Which of 10 crystals of space group P-4m2 has a shear modulus of 78.6 GPa, within 3.0 GPa? To find out, I calculated the shear modulus with PET-OMat-S in UPET 0.3.1 for one candidate after another.

Each candidate's mean nearest-neighbour distance is known from earlier calculations and is given in the following table.

| candidate | mean nearest-neighbour distance (Å) |
|---|---|
| Fe2Co3Cu3 | 2.507 |
| Ga2AsN | 2.164 |
| TiNbAl3Co3 | 2.644 |
| GaBP2 | 2.122 |
| MnCo2Ni4Pd | 2.515 |
| WSnS4 | 2.493 |
| ZrSnS4 | 2.527 |
| Ca2SnPb3Sb2 | 3.441 |
| Hf3WO8 | 2.103 |
| MgMnSe2 | 2.563 |

For crystals of space group P-4m2, the earlier data suggest a pattern: the mean nearest-neighbour distance and the shear modulus mostly move in opposite directions. So when I needed a lower shear modulus, I looked at candidates with a larger mean nearest-neighbour distance.

The first candidate was Fe2Co3Cu3. Its shear modulus came out as 69.3 GPa. To bring the value up, I turned to a crystal with a smaller mean nearest-neighbour distance. That was Ga2AsN, at 2.164 Å, which gave 56.2 GPa. With Ga2AsN the value moved away from the target, which the rule of thumb did not predict. The mean nearest-neighbour distance is not the whole story, and I continued. To bring the value up, I turned to a crystal with a smaller mean nearest-neighbour distance. That was Hf3WO8, at 2.103 Å, which gave 96.3 GPa. The result was above the target, so the next run was GaBP2, with its larger mean nearest-neighbour distance of 2.122 Å. It gave 75.8 GPa. This crystal is the one I was looking for, so the search ends here.